### Finding the thickness of a film with (100) faces at which MgSiN2 (Pna2_1) reaches a target surface energy

Target: a surface energy of 1.68 J/m² for MgSiN2 (Pna2_1), within 0.01 J/m². Setting to vary: thickness of a film with (100) faces. Each value is calculated with PBE in Quantum ESPRESSO 7.5. Only 5.3, 8, 10.6 and 13.3 Å can be used as settings.

We start at 13.3 Å. The result is 1.85 J/m². The first run used the setting at one end of the range, and its value came out too high. Only settings on one side remain, so 8 Å is next. It gives 1.82 J/m².

Not far enough yet. The next run goes on to 5.3 Å. It gives 1.68 J/m². That is close enough to 1.68 J/m². We stop here.